Goal: a volume per atom of 15.270 Å³, within 0.900 Å³. Candidates: 12 crystals of space group P4_32_12. Method: PBEsol in VASP, one candidate per run. Known in advance: the mean atomic mass of each candidate. Here it is:

| candidate | mean atomic mass (u) |
|---|---|
| Sn | 118.7 |
| Cu2S | 53.1 |
| SeO2 | 37.0 |
| Na2Zn2O3 | 32.1 |
| Ge | 72.6 |
| CO2 | 14.7 |
| Ba3Sn2 | 129.9 |
| C | 12.0 |
| HgP2 | 87.5 |
| Ag2S | 82.6 |
| CdP2 | 58.1 |
| ZnP2 | 42.4 |

For crystals of space group P4_32_12, a higher mean atomic mass mostly means a larger volume per atom. We use this to choose the next candidate.

1. The search begins with C, which gives 5.555 Å³.
2. Too low. We move to a higher mean atomic mass and pick Cu2S, whose mean atomic mass is 53.1 u. This gives 14.154 Å³.
3. A straight line through the last two results puts the target at a mean atomic mass of about 58.4 u. Of the remaining candidates, CdP2 comes nearest (58.1 u). It gives 22.854 Å³.

Result: no match. By the search rule and the data so far, the mean atomic mass should lie between 53.1 u and 58.1 u. The remaining candidates all fall outside this range. Closest result: Cu2S, with 14.154 Å³.